Minimum direct gap across crystals that contain hydrogen: a targeted search

With HSE06 in VASP, 13 crystals that contain hydrogen are calculated one at a time until a minimum direct gap within 0.200 eV of 5.502 eV is found. Geometries were taken from a prior relaxation with PBE. Already available for all candidates is the mean atomic mass, tabulated below.

| candidate | structure | mean atomic mass (u) |
|---|---|---|
| K2HCl | R-3m | 29 |
| LiMgH3 | R3c | 7 |
| BaGaSnH | P3m1 | 82 |
| BaCaRe2H18 | P-3m1 | 26 |
| NaCuH2Se2 | Pccm | 41 |
| NaHO | Cmcm | 13 |
| Li2SbH2Cl | Pm | 29 |
| CaGaGeH | P3m1 | 46 |
| CsAlH4 | Pnma | 27 |
| Li2HIO | Pnma | 32 |
| BiHS | P4/nmm | 81 |
| LuHS | P4/nmm | 69 |
| BaSrH4 | P4/mmm | 38 |

Among crystals that contain hydrogen, earlier calculations indicate that a higher mean atomic mass usually goes with a smaller minimum direct gap, and the search is guided accordingly. First to be calculated is CaGaGeH, with 1.513 eV. Since the value lies below the target, LiMgH3 is chosen for its lower mean atomic mass of 7 u. Its result is 5.429 eV. The crystal sought has thus been found, and the search is complete.